# Search over the share of P replaced by Sb for a target density in LaP (rock salt)

We determine the share of P replaced by Sb at which the density of LaP (rock salt) reaches 6.23 g/cm³ within 0.06 g/cm³, using PBEsol calculations in VASP 6.6.1. Calculations are available only at the following settings: 0, 25, 50, 75 and 100 %.

At 50 %, the initial calculation yields 5.91 g/cm³.
This is below the target. A second run at 0 % establishes the direction and gives 5.29 g/cm³.
A straight line through the last two runs reaches the target at about 76 %. The nearest available setting, 75 %, gives 6.19 g/cm³.
As this is within tolerance of the target value, no further runs are needed.